## Choosing the thickness of a film with (11-20) faces that gives HfMoN2 (P-6m2) a wanted surface energy

The task is to find the thickness of a film with (11-20) faces that gives HfMoN2 (P-6m2) a surface energy of 2.110 J/m². The result may differ from the target by 0.009 J/m². Each run uses PBE in VASP 6.6.1. The only settings that can be computed are 4.4, 5.9, 7.4 and 8.9 Å.

The search starts at 7.4 Å. The result is 2.081 J/m². The value so far is too low. The direction of change is not yet known. A run at 5.9 Å is made to find it. It gives 2.111 J/m². That meets the target of 2.110 J/m². No further runs are needed.